Which of the crystals that contain tin has the wanted formation energy

This entry searches 14 crystals that contain tin for a formation energy of -2.5954 eV/atom, within 0.1000 eV/atom. Each candidate is calculated in turn with PBEsol in VASP.

Earlier calculations give the mean nearest-neighbour distance of each candidate. They are listed below.

| candidate | structure | mean nearest-neighbour distance (Å) |
|---|---|---|
| Ba2SrSn3O9 | P4/mmm | 2.216 |
| Mg2Zn2SiSnO8 | C2/m | 1.904 |
| AuSn2Sb2 | Aea2 | 2.878 |
| MgAl4SnO8 | C2/m | 1.894 |
| SrMoSnO6 | P312 | 2.010 |
| Ba3GeSnB6O16 | P1 | 1.608 |
| Ba4ZrTiSn2O12 | I4/mmm | 2.201 |
| SiGe2Sn3N8 | Pm | 1.867 |
| Au2PdSn2Sb | P-4m2 | 2.800 |
| Mn3Ru3Sn2 | P4mm | 2.634 |
| SnO2 | P2_1 | 1.940 |
| ZrTiSn2S8 | C2/m | 2.484 |
| In5Ag4Sn3 | Cm | 2.903 |
| Cu2AuSn3 | P-3m1 | 2.628 |

Earlier results for crystals that contain tin show that a larger mean nearest-neighbour distance mostly goes with a higher formation energy. This guides the choice of candidates.

The first run is for Mn3Ru3Sn2. Its formation energy is 0.1752 eV/atom. The result is above the target. The next candidate should have a smaller mean nearest-neighbour distance. SiGe2Sn3N8, at 1.867 Å, gives -0.1164 eV/atom. Too high. Ba3GeSnB6O16 is chosen next for its smaller mean nearest-neighbour distance of 1.608 Å. The result is -2.5320 eV/atom. The crystal meets the target. No further candidates are needed.